This search varies the share of Cd replaced by Ba for CdO (rock salt). The target is a bulk modulus of 93.4 GPa, give or take 3.0 GPa. The calculations use PBEsol in VASP 6.6.1. We can run at 0, 25, 50, 75 and 100 %. No other settings are possible.

We start at 25 %. The result is 112.3 GPa. The value is too high. With one point the direction is unclear. At 50 %, the second run gives 93.1 GPa. This result meets the target. The search stops after two runs.